Screening crystals of space group P-6m2 by Young's modulus

Among 10 crystals of space group P-6m2, one with a Young's modulus of 131.99 GPa is sought. The tolerance is 2.00 GPa. Candidates are calculated one after the other with PET-OMAD-S+D3(BJ) in UPET. Each candidate already has a calculated formation energy. The values are as follows.

| candidate | formation energy (eV/atom) |
|---|---|
| AlGa3B4P4N4 | -0.1711 |
| NaTaSeS | -1.1953 |
| NaVSeS | -1.0865 |
| GaBAsN | 0.1838 |
| WMoTe2S2 | -0.5107 |
| Sc5AlN6 | -1.8947 |
| Al2SeS | -0.7388 |
| AlB5P6 | 0.4140 |
| AlBAsN | -0.1442 |
| WMo3S8 | -1.0758 |

Among crystals of space group P-6m2, a higher formation energy mostly goes with a lower Young's modulus. Earlier results show this. The choice of candidate follows from it.

The opening candidate is NaVSeS, with a result of 129.53 GPa. That is too low. The next candidate has a lower formation energy. It is NaTaSeS, with a formation energy of -1.1953 eV/atom. It gives 130.63 GPa. That is the crystal looked for. No further candidates are needed.